Targeting a specified density in HfSn4Se10 (P-3m1) through control of biaxial strain in the (0001) plane

The question addressed is which biaxial strain in the (0001) plane brings the density of HfSn4Se10 (P-3m1) to 6.201 g/cm³, within 0.009 g/cm³. Answers are obtained from SevenNet-l3i5+D3(BJ) calculations carried out in SevenNet. Calculations are available only at the following settings: -1.5, -0.75, 0, +0.75 and +1.5 %.

The search begins at 0 %, where the result is 6.161 g/cm³. The result up to this point is too low. Given that stretching a crystal usually lowers its density, the setting -0.75 % is examined next. It gives 6.206 g/cm³. With this result inside the tolerance, the search is complete after two runs. Exactly 6.201 g/cm³ would, by interpolation between the runs, correspond to a setting of about -0.667 %.